At which strain along [0001] under uniaxial stress does the volume per atom of ZrMoN2 (P-6m2) reach 10.79 Å³, within 0.01 Å³? Calculations with PBEsol in the unnamed plane-wave code answer this. Only the values -1.2, 0, +1.2 and +2.4 % can be sampled in the calculations.

The starting point is 0 %. It gives 10.70 Å³. The value so far is too low. We know that stretching a crystal usually gives it more volume. The next run therefore used +1.2 %. It gave 10.74 Å³. A straight line through the last two runs reaches the target at about +2.7 %. The nearest available setting is +2.4 %, which gives 10.79 Å³. This value is close enough to the target. The search is complete after three runs.